## Ta3NbC2 (C2/m): setting the density by biaxial strain in the (001) plane

For Ta3NbC2 (C2/m), the biaxial strain in the (001) plane is varied until the density reaches 12.7 g/cm³, within 0.1 g/cm³. Each value comes from MACE-MPA-0 in MACE 0.3.16. Settings available for runs: -1.5, 0, +1.5 and +3 %. Intermediate values are not covered.

The search begins at 0 %, with a result of 13.2 g/cm³. The current result is too high, and stretching a crystal usually lowers its density. The search therefore moves to +3 % and obtains 12.7 g/cm³. The result lies within the tolerance, and the search ends after two runs.